The target is a transverse strain of 0.69 % for Ni3Sn2S2 (R-3m), within 0.09 %. The setting to vary is strain along [0001] under uniaxial stress. Each run uses PBEsol in GPAW. The settings at which a calculation may be performed are restricted to -2.4, -1.2, +1.2 and +2.4 %.

A first calculation at -1.2 % gives 0.44 %.

So far the result was too low. It is known that a crystal that is stretched in one direction usually shrinks across it. That pointed to -2.4 % as the next setting. The run gave 0.91 %. The search ends without a match. -2.4 % and -1.2 % are neighbouring settings. Their results bracket 0.69 %. Both miss the tolerance. -2.4 % comes closest, with 0.91 %. Linear interpolation puts the target at about -1.8 %.